Let's find a crystal among 17 crystals that contain sulfur whose mean nearest-neighbour distance is 2.47 Å, within 0.01 Å. We run VASP 6.6.1 with PBE+D3(BJ) on one candidate at a time.

To guide the choice we have the mean atomic mass for all candidates, as listed here.

```
candidate             mean atomic mass (u)
TiSnTeS3 (P3m1)                      65.06
TiWSe2S2 (P-6m2)                     75.63
ReTeS (P-3m1)                       115.29
SiPbS4 (P-4m2)                       60.59
ZnGa2S4 (P-42m)                      47.58
TaMoSn2S8 (Pmm2)                     64.23
TaSnS4 (P-6m2)                       71.32
VW3Se3S5 (P3m1)                      83.31
Sn4SeS7 (Pm)                         64.85
TiWMo2S8 (Pm)                        56.67
K2Ga2SeS3 (P3m1)                     49.10
ZrSn3Se4S4 (P3m1)                    74.29
ZnSCl (P2_1/m)                       44.30
PtTeS (P3m1)                        118.25
HfMoS4 (Pm)                          67.11
Ga3In9Te5Se6S (P31m)                 99.43
WMoS4 (Pmma)                         68.01
```

Earlier results give a useful rule for crystals that contain sulfur: where the mean atomic mass is higher, the mean nearest-neighbour distance is mostly larger as well. We let this guide the choice.

First up is Sn4SeS7, with a mean nearest-neighbour distance of 2.59 Å. The result exceeds the target. The next choice, ZnSCl, has a lower mean atomic mass of 44.30 u and gives 2.39 Å. From the last two results, a straight line says we need a mean atomic mass of roughly 52.52 u. Among the remaining crystals, K2Ga2SeS3 is nearest with 49.10 u. Its result is 2.45 Å. With the value below the target, SiPbS4 is tried next for its higher mean atomic mass of 60.59 u. The result is 2.34 Å. SiPbS4 doesn't follow the rule of thumb, since its result lies further from the target. So there is more to it than the mean atomic mass. As the result falls short of the target, TaMoSn2S8, with a higher mean atomic mass of 64.23 u, is calculated next and gives 2.47 Å. This result is close enough to 2.47 Å, which makes it the crystal we were after.